We ask what biaxial strain in the (001) plane brings the volume per atom of AgI (zinc blende) to 36.68 Å³, allowing a deviation of 0.03 Å³. The answer is sought through calculations with PBE in the unnamed plane-wave code. At our disposal are runs at the settings -3, -1.5, 0, +1.5 and +3 % and at no others, and it is within this set that the answer has to be found.

At 0 %, the starting point, the result is 36.40 Å³.

It is known that stretching a crystal usually gives it more volume. With the current value too low, this fixes the side on which the search must continue, and the run with +3 % returned 36.78 Å³.

The target is now bounded by the results at 0 % and +3 %. A run at +1.5 %, which lies between the two, gives 36.61 Å³.

The search therefore stops here. The target value 36.68 Å³ lies between the results for the adjacent settings +1.5 % and +3 %, but both miss it by more than the tolerance allows. The better of the two is +1.5 %, with 36.61 Å³, while a straight line through both results meets the target at approximately +2.1 %.